**Looking through sheets that contain tantalum for a crystal of the right ionisation energy**

We want to find, among 8 sheets that contain tantalum, one with an ionisation energy of 6.075 eV (within 0.040 eV). Each candidate is calculated in turn using PBEsol in VASP. For each candidate we already have the mean nearest-neighbour distance from earlier calculations:

| candidate | mean nearest-neighbour distance (Å) |
|---|---|
| TaNbSe2S2I4 | 2.533 |
| TaReS4 | 2.393 |
| TaHgSeS2 | 2.334 |
| TaIrTe4 | 2.686 |
| Ta2MoS6 | 2.424 |
| TaReSe2S2 | 2.432 |
| TaSeSI2 | 2.535 |
| TaReSe4 | 2.517 |

Earlier results for sheets that contain tantalum suggest that a larger mean nearest-neighbour distance usually goes with a lower ionisation energy, and we use that to guide the choice. For the first calculation I took Ta2MoS6. The result is 5.890 eV. That is too low, so the next candidate should have a smaller mean nearest-neighbour distance: TaReS4, with 2.393 Å. It gives 5.721 eV. The result for TaReS4 moved away from the target, against the rule of thumb, so the mean nearest-neighbour distance is not the only thing that matters here. Since the result is too low, I moved to a crystal with a smaller mean nearest-neighbour distance, namely TaHgSeS2 (2.334 Å), which gives 6.065 eV. So this is the one, and the search ends after three runs.